# Finding a crystal of the right density among crystals of two elements

Which of the 14 crystals of two elements has a density of 14.4 g/cm³, within 0.5 g/cm³? We calculate the density of one candidate after another with PBEsol in the unnamed plane-wave code.

For each candidate, the mean atomic mass is known in advance, as the following table shows.

```
candidate       mean atomic mass (u)
InSn (P4/mmm)                  116.8
LuS2 (P4/nmm)                   79.7
ErSc (WC type)                 106.1
AuPd3 (I4/mmm)                 129.1
IrRu (C2/m)                    146.6
CoSb3 (Im-3)                   106.1
RhSi (P2_13)                    65.5
CuPt3 (I4/mmm)                 162.2
In2Se3 (P-3m1)                  93.3
AlRu (P3m1)                     64.0
WMo (Cmmm)                     139.9
Al3Ag (P-3m1)                   47.2
In2Te (C2/m)                   119.1
Li5Y (P6/mmm)                   20.6
```

Earlier results for crystals of two elements show that those with a higher mean atomic mass mostly have a higher density, and we use this to guide the choice of the next candidate. CoSb3 is calculated first, and its density is 7.8 g/cm³. Since the result is below the target, we turn to a crystal with a higher mean atomic mass, namely CuPt3 (162.2 u). It gives 18.9 g/cm³. A linear estimate based on the last two results gives a mean atomic mass of about 139.5 u, and WMo, with 139.9 u, is closest among the remaining candidates. Its result is 15.0 g/cm³. Drawing a straight line through the last two results, we expect the target near a mean atomic mass of 136.5 u. The closest remaining candidate is AuPd3 (129.1 u), which yields 14.2 g/cm³. We have therefore found the crystal in question and can stop here.